The task is to pick out, from 9 crystals of space group R-3m, one with a maximum zone-centre phonon frequency without LO shift of 481 cm⁻¹ within 10 cm⁻¹. The candidates are calculated singly with PBE in the unnamed plane-wave code.

Earlier calculations already give the mean nearest-neighbour distance of each candidate, listed below.

| candidate | mean nearest-neighbour distance (Å) |
|---|---|
| ZrGeN2 | 2.30 |
| GaP | 2.31 |
| LaY4N5 | 2.48 |
| HfSn3S8 | 2.59 |
| NaLuSe2 | 2.88 |
| ZrSn3S8 | 2.60 |
| NaLuO2 | 2.32 |
| NaLuS2 | 2.75 |
| SnP3 | 2.35 |

Previous calculations on crystals of space group R-3m show a pattern: where the mean nearest-neighbour distance is larger, the maximum zone-centre phonon frequency without LO shift is mostly lower. This steers our choice.

1. We began with NaLuS2, whose maximum zone-centre phonon frequency without LO shift comes out at 278 cm⁻¹.
2. Too low. Going to a smaller mean nearest-neighbour distance, we tried SnP3 (2.35 Å) and got 391 cm⁻¹.
3. Since we fell short, the next candidate is ZrGeN2, whose mean nearest-neighbour distance is smaller at 2.30 Å. It comes out at 525 cm⁻¹.
4. Drawing a straight line through the two latest results, the target should sit at a mean nearest-neighbour distance of roughly 2.32 Å. Among those left, NaLuO2 is nearest at 2.32 Å. Its result is 484 cm⁻¹.

That does it. NaLuO2 gives 484 cm⁻¹, which meets the target of 481 cm⁻¹, after four runs in total.